Here we want to know what biaxial strain in the (0001) plane brings the density of Si3Ge6SnPb2 (P31m) to 5.88 g/cm³, within a tolerance of 0.01 g/cm³. Each step is a calculation with MS2 using VASP 6.6.1. Before you choose, check which settings are available. The calculations exist only for -2.4, -1.6, -0.8 and 0 %.

The first calculation, at 0 %, gives 5.68 g/cm³.

So far the value is too low. Since stretching a crystal usually lowers its density, the next setting should lie on the side this points to, so we try -0.8 %. It gives 5.75 g/cm³.

Using a straight line through the two latest results, the estimate is about -2.29 %. The closest setting we can use is -2.4 %, and it yields 5.88 g/cm³.

We are now within the tolerance, which ends the search after three runs.

To keep track of what we did, the next table gathers each run in the order it was made.

<table>
<tr><th>strain (%)</th><th>density (g/cm³)</th></tr>
<tr><td>0</td><td>5.68</td></tr>
<tr><td>-0.8</td><td>5.75</td></tr>
<tr><td>-2.4</td><td>5.88</td></tr>
</table>